For GaInN2 (P3m1), the pressure giving a change in volume per atom of -1.301 %, with a tolerance of 0.200 %, was searched for. The calculations were carried out at the PBE level using Quantum ESPRESSO 7.5. Calculations can be performed only at the following settings: 2, 4, 6 and 8 GPa.

A first calculation was made at 8 GPa, yielding -4.947 %.

A value below the target was obtained in the first run, which used a setting at one end of the range. The search is therefore continued on the one remaining side, with 6 GPa. The result is -3.851 %.

Drawing a straight line through the last two points yields about 1.3 GPa for the target. The next run was therefore performed at 2 GPa, giving -1.384 %.

This lies within the tolerance, and the search is ended.